**Which biaxial strain in the (001) plane gives MnZnAl4Te8 (C2) the wanted volume per atom**

For MnZnAl4Te8 (C2), the biaxial strain in the (001) plane is changed until the volume per atom comes to 30.180 Å³, within 0.030 Å³. Method: PBEsol. Program: the unnamed code. Runs are available only at -1, -0.5, 0, +0.5 and +1 %.

Run 1 at 0 % gives 30.005 Å³.

The value is too low, and stretching a crystal usually gives it more volume. So +0.5 % comes next. It gives 30.171 Å³.

This meets the target of 30.180 Å³. No further runs.